Searching films that contain antimony for a given ionisation energy

The candidates are 14 films that contain antimony. The goal is an ionisation energy of 4.669 eV, within 0.030 eV. Each candidate is calculated separately with PBE in the unnamed plane-wave code.

Earlier calculations provide the starting data. The table lists the mean nearest-neighbour distance for each candidate.

| candidate | crystal structure | film | mean nearest-neighbour distance (Å) |
|---|---|---|---|
| GaInSb2(11-20) | R3m | 9.1 Å | 2.73 |
| Ga2InSbAs2(11-20) | P3m1 | 8.6 Å | 2.54 |
| Na6BiSb(11-20) | P-6m2 | 13.6 Å | 3.12 |
| KSbO3(11-20) | R-3 | 8.2 Å | 2.11 |
| CaZn2Sb2(10-11) | P-3m1 | 6.9 Å | 2.75 |
| In3SbAs2(110) | – | 13 Å, Sb at the surface | 2.68 |
| Ga2BiSb(11-20) | R3m | 11.2 Å | 2.71 |
| Ga4SbAs2P(010) | Cm | 10.3 Å | 2.45 |
| In2SbAs(100) | P-4m2 | 15.9 Å | 2.75 |
| Sb2As2Te3S3(010) | C2/m | 8.0 Å | 2.48 |
| Ga3InSb2As2(11-20) | P3m1 | 10.7 Å | 2.56 |
| Al2Ga3Sb5(11-20) | – | 9 Å, Sb at the surface | 2.68 |
| Ga3InSb4(11-20) | R3m | 11.2 Å | 2.70 |
| Al3SbAs2(11-20) | P3m1 | 10.3 Å | 2.50 |

In earlier results for films that contain antimony, the mean nearest-neighbour distance and the ionisation energy mostly move in opposite directions. Candidates with a larger mean nearest-neighbour distance are therefore expected to have a lower ionisation energy. This guides the choice.

The first candidate is Ga2BiSb(11-20). Its ionisation energy comes out as 4.242 eV. The result lies below the target. The search moves to a smaller mean nearest-neighbour distance. The next candidate is Ga2InSbAs2(11-20), with 2.54 Å. It yields 4.814 eV. The linear estimate through the last two points is a mean nearest-neighbour distance of about 2.58 Å. No remaining candidate matches it exactly. Ga3InSb2As2(11-20) is nearest, at 2.56 Å, and gives 4.694 eV. The sought crystal has been found. No further candidates are checked.